The pressure is to be found at which TiGeO4 (P-4m2) has a minimum direct gap of 1.934 eV, within 0.005 eV. Calculations are done with PBE in GPAW. Calculations are possible at 0, 2, 4 and 8 GPa and at no other setting.

The search begins at 0 GPa, which gives 1.915 eV.
An extreme setting was used first and produced a result below the target. Only one side of the range is left to search. 4 GPa gave 1.957 eV.
A linear estimate from the last two runs puts the target near 1.8 GPa. The closest setting available is 2 GPa, which gives 1.933 eV.
The target is reached within the tolerance, and the search is stopped.